# Searching crystals of space group Cm for a target effective hole mass

This search looks for an effective hole mass of 1.6 mₑ, within 0.1 mₑ, among 9 crystals of space group Cm, calculating one candidate at a time with PBEsol in Quantum ESPRESSO. All calculations use structures previously relaxed with PBE. Earlier calculations provide these band gaps for the candidates:

```
candidate    band gap (eV)
Al6Sb3As2P             0.3
Al6Sb3AsP2             0.3
ScInN2                 1.4
Na2LiC3N3O3            4.5
ZrTiPb2O6              2.8
ScAl2GaN4              2.9
TaNbAl2O8              3.7
MgZn3O4                1.2
ScAlInN3               1.7
```

The choice draws on earlier results for crystals of space group Cm: there, a larger band gap usually comes with a larger effective hole mass.

The first run, on TaNbAl2O8, yields 2.9 mₑ. Above the target. Next is ScAlInN3, whose band gap is smaller at 1.7 eV, giving 0.6 mₑ. A linear estimate gives a band gap of about 2.6 eV for the target. Among those left, ZrTiPb2O6 with 2.8 eV is closest, and its value is 0.6 mₑ. This is too low, so the next candidate has a larger band gap: ScAl2GaN4, at 2.9 eV. It gives 1.7 mₑ. This crystal fits the target, and no further candidates are needed.